We want to find the pressure that brings the mean nearest-neighbour distance of Cu3Sn (Pmmn) to 2.610 Å, within 0.002 Å. The mean nearest-neighbour distance is calculated with PBE, using VASP. Only the settings 0, 3, 6 and 9 GPa can be used for the calculations.

We start at 0 GPa, which gives 2.642 Å. With the result too high, the choice of the next setting follows from the fact that pressure usually brings the atoms closer together. Running 3 GPa gives 2.626 Å.

A straight line through the last two runs reaches the target at about 6.0 GPa. The nearest available setting is 6 GPa, which gives 2.611 Å. That result is close enough to 2.610 Å, and the search stops.